Biaxial strain in the (001) plane as a control on the in-plane stress of MnFe2Co (P2/m)

This section traces a search for the biaxial strain in the (001) plane at which the in-plane stress of MnFe2Co (P2/m) equals −6.0 GPa, within 0.6 GPa, based on PET-OMat-S calculations performed in UPET. Calculations are available only at the following settings: -2, -1, +1 and +2 %.

A first calculation at −1 % gives a value of −2.9 GPa. The current value is too high, and the physics offers a clear guide here: more stretching needs more tensile stress. Following this, the search turns to −2 %, where the value is −6.2 GPa.

That result is close enough to the target, so no further runs are needed. In total the search took two runs. Interpolated between the runs, the setting for exactly −6.0 GPa is about −1.94 %.